Finding among crystals that contain tantalum a crystal with a target longitudinal speed of sound

Using PET-OMAD-S in UPET, we calculated the longitudinal speed of sound of one candidate at a time, looking among 10 crystals that contain tantalum for a value of 5.6 km/s within 0.1 km/s. The table below listed the candidates with their mean atomic mass, which was known before the search began.

| candidate | structure | mean atomic mass (u) |
|---|---|---|
| LiTaO3 | P6_322 | 47.18 |
| TiTa2Ru3 | P4/mmm | 118.83 |
| Hf4TaC5 | R-3m | 95.50 |
| TaNbP2 | C2 | 83.95 |
| TaWN | P3m1 | 126.27 |
| Ta2VC3 | P-3m1 | 74.81 |
| Ta3Pt | Pm-3n | 184.48 |
| Ta5Pt3Si8 | Pm | 107.17 |
| HfTa2V2C5 | Immm | 70.23 |
| TaMo | CsCl type | 138.45 |

Among crystals that contain tantalum, earlier results showed that the longitudinal speed of sound was mostly lower where the mean atomic mass was higher. The search followed this trend.

The search started with TaMo. Its longitudinal speed of sound was 4.5 km/s. The value lay below the target, so the search moved to a lower mean atomic mass. For Hf4TaC5, with 95.50 u, the calculation gave 6.0 km/s. From the last two results, a linear estimate gave a mean atomic mass of about 106.95 u. Of those not yet calculated, Ta5Pt3Si8 was nearest at 107.17 u. It gave 4.7 km/s. After three runs, the search was stopped. The results gathered and the guiding rule placed the mean atomic mass of the wanted crystal between 95.50 u and 107.17 u, but no remaining candidate had a value there. Of the crystals computed, Hf4TaC5 came closest, with 6.0 km/s.